We search 9 crystals that contain oxygen for one whose longitudinal speed of sound equals 8.586 km/s within 0.200 km/s. Each candidate requires a calculation with r2SCAN, carried out in the unnamed code. The following table gives the volume per atom of the candidates, as obtained in earlier calculations.

| candidate | volume per atom (Å³) |
|---|---|
| Mg3ZnO4 (Pm-3m) | 9.41 |
| Na3BiO4 (I-42m) | 16.84 |
| Ba2Hf2S3O3 (Fmmm) | 19.58 |
| KLaZr2O6 (Fm-3m) | 14.17 |
| Li2PtO2 (Immm) | 10.44 |
| Mg2NbO3 (P-3m1) | 9.71 |
| Ba2TaAlO6 (Fm-3m) | 12.67 |
| Ca2In2O5 (C2/c) | 13.69 |
| GaInO3 (R-3) | 11.13 |

The choice is guided by earlier results for crystals that contain oxygen, which show that those with a larger volume per atom mostly have a lower longitudinal speed of sound.

Starting with Ba2Hf2S3O3, the longitudinal speed of sound is found to be 5.584 km/s. The value is below the target, which points to a smaller volume per atom. Accordingly, Ba2TaAlO6 (volume per atom 12.67 Å³) is calculated and gives 6.477 km/s. Too low. We move to a smaller volume per atom and take Mg3ZnO4, whose volume per atom is 9.41 Å³. The result is 8.614 km/s. Since this is within the tolerance, this crystal is the one that was looked for.